For LaFeSb2O6 (R3), the pressure is varied until the density comes within 0.040 g/cm³ of 6.836 g/cm³, with each setting calculated in VASP at the PBEsol level. Calculations can be performed only at 0, 2.5, 5 and 7.5 GPa.

At 0 GPa, a value of 6.079 g/cm³ is obtained in the first run. The value obtained so far is too low. Since pressure raises the density, the next run is made with 5 GPa, which gives 6.647 g/cm³. The last two runs are joined by a straight line, which meets the target at roughly 6.7 GPa. A run at 7.5 GPa, the nearest available setting, yields 6.809 g/cm³. This is within the tolerance around the target of 6.836 g/cm³, and the search is ended after three runs.